Which strain along [010] under uniaxial stress brings the density of SiGe3O8 (C2) to 3.54 g/cm³, within 0.01 g/cm³? Calculations with r2SCAN, carried out in VASP, settle this. Only the settings -2, -1, 0, +1 and +2 % can be computed.

Starting at 0 %, we obtain 3.56 g/cm³.

The current value is too high. Since stretching a crystal usually lowers its density, the setting should move accordingly. The next run uses +1 %. Its value is 3.54 g/cm³. The result falls within the tolerance around the target. The search is complete after two runs.